The question here is at which strain along [111] under uniaxial stress the volume per atom of MgS (zinc blende) comes within 0.010 Å³ of 22.509 Å³. I answered it with r2SCAN calculations in VASP. The answer has to come from runs at -0.75, 0, +0.75 and +1.5 %, as I cannot run at any other setting.

I started at +1.5 %, which gives 22.745 Å³. The current value is too high. From physics, stretching a crystal usually gives it more volume. The next setting is therefore 0 %, and there the value is 22.589 Å³. The linear estimate from the last two runs is about −0.77 %. I used −0.75 %, the nearest setting available, and it gives 22.515 Å³. This is within the tolerance, so I ended the search here.